The task is to find the biaxial strain in the (010) plane at which the minimum direct gap of WSb2O6 (Aea2) reaches 2.55 eV, within 0.05 eV. We answer this with HSE06@PBE calculations in GPAW. All structures were first relaxed with PBEsol and then used as they were. The workflow can run calculations only at 0, +1.5, +3 and +4.5 %.

We start at 0 % and obtain 2.35 eV. With the first result too low and the first setting already at the edge of the range, there is only one direction left to search. Running +3 % next gives 2.93 eV. Drawing a straight line through the last two results, we expect the target near +1.0 %. We run the closest available setting, +1.5 %, and get 2.57 eV. The result is within the tolerance, which ends the search.